## Choosing the share of Cl replaced by F for a set bulk modulus in LiCl (rock salt)

The question is which share of Cl replaced by F brings the bulk modulus of LiCl (rock salt) to 63 GPa within 4 GPa. It is answered by runs with PBEsol in VASP. Runs are possible only at 0, 25, 50, 75 and 100 %.

The search begins at 75 %, which gives 55 GPa. The result lies below the target. The direction is not yet known from a single run. A second run at 25 % gives 39 GPa. The linear estimate from the last two runs is about 100 %. The next run uses the nearest available setting, 100 %, and gives 74 GPa. The settings 75 % and 100 % are neighbours. The target 63 GPa lies between their results. Neither result is within the tolerance. The closest is 75 %, with 55 GPa. A straight line between the two results reaches 63 GPa at about 86 %.